Exercise: setting the in-plane stress of MnCo4Ni3 (P-4m2) by changing the biaxial strain in the (100) plane

Using MEAM in LAMMPS 22 Jul 2025, we search for the biaxial strain in the (100) plane at which the in-plane stress of MnCo4Ni3 (P-4m2) equals 6.5 GPa within 0.8 GPa. You can only run the calculation at the following settings: -3, -1.5, +1.5 and +3 %.

The calculation at +1.5 % comes out at 3.5 GPa.

So far the value is too low. Since more stretching needs more tensile stress, the next run uses +3 %, which gives 6.5 GPa.

This is within the tolerance, so the search ends here.